Wanted is the share of Ca replaced by Sr at which the mean nearest-neighbour distance of CaMg2 (P6_3/mmc) comes to 3.2258 Å, give or take 0.0050 Å. The answer comes from calculations with PBEsol in VASP. Runs are possible only at 0, 25, 50, 75 and 100 %.

The search starts at 100 %. The result is 3.3207 Å.

At the extreme setting of the first run, the value is too high. This leaves settings on one side only. The search moves to 75 %. It gives 3.2885 Å.

Joined by a straight line, the last two runs reach the target at about 26 %. So the next run is at 25 %, the nearest setting available. It gives 3.2418 Å.

A linear estimate from the last two runs puts the target at about 8 %. The closest setting on offer is 0 %. It gives 3.2255 Å.

This is within the tolerance of the target. The search ends with four runs in total.

The runs, in the order in which they were made, are as follows.

| share replaced (%) | mean nearest-neighbour distance (Å) |
|---|---|
| 100 | 3.3207 |
| 75 | 3.2885 |
| 25 | 3.2418 |
| 0 | 3.2255 |